Calculations with SevenNet-0 in SevenNet 0.13.0 are used to find the biaxial strain in the (0001) plane that brings the strain normal to the plane of Cu3TeS3Cl (R3m) to 1.063 % within 0.100 %. Calculations are available only at the following settings: -1.6, -0.8, +0.8 and +1.6 %.

A first calculation at +0.8 % yields -0.478 %. At this stage the result is too low. It is known that a crystal that is stretched in a plane usually gets thinner across it. The search therefore moves to -0.8 %, where the value is 0.622 %. Using a linear estimate from the last two runs, the target lies at about -1.44 %. The nearest available setting, -1.6 %, gives 1.113 %. This is within the tolerance of the target, and the search ends.